Among 14 crystals of three elements, the one with a volume per atom of 17.96 Å³ is to be found, to within 0.70 Å³. The candidates are calculated one at a time in UPET 0.3.1 with PET-MAD-S 1.6. The mean atomic mass of each candidate is already known and is listed in the following table.

```
candidate,mean atomic mass (u)
Al2InP3 (I-4m2),43.62
Cu2GeTe3 (Imm2),97.09
Ag6SeC (P-6m2),92.28
Mn2FeNi (P4/mmm),56.10
ZrNbN2 (Imma),53.04
Cd2Pb3Se5 (C2/m),124.13
Hf2SiC (Pmn2_1),99.27
Si2GeN4 (Imma),26.40
ZrMoSi2 (R-3m),60.84
Zr2CN (Fd-3m),52.12
Ge3Sn2C (Imm2),77.89
TiNbSi2 (P4/mmm),49.24
Au2PbP2 (Cmcm),132.62
In4Sb3As (P3m1),112.44
```

Earlier results for crystals of three elements show that those with a higher mean atomic mass mostly have a larger volume per atom. This is used to guide the choice of the next candidate.

The calculation is first made for Ge3Sn2C, giving 22.09 Å³. A lower mean atomic mass should bring the value down, so ZrMoSi2 is chosen, with 60.84 u. Its result is 17.35 Å³. This result lies within the tolerance, and the search among the crystals is stopped here after two runs.